At what share of Al replaced by Cu does TiAl (P4/mmm) arrive at a density of states near the Fermi level of 1.116 states/eV per atom, give or take 0.004 states/eV per atom? The search below answers this with PBEsol calculations in Quantum ESPRESSO 7.5. Because runs can only be performed at 0, 25, 50, 75 and 100 %, the question comes down to choosing among these settings.

Starting at 50 %, the calculation returns 1.064 states/eV per atom.

The result lies below the target. To find out which way to go, a second run is made at 100 %, and it gives 1.118 states/eV per atom.

This is within the tolerance of the target value, so no further runs are needed.

Interpolation suggests that precisely 1.116 states/eV per atom corresponds to a setting of about 98.1 %.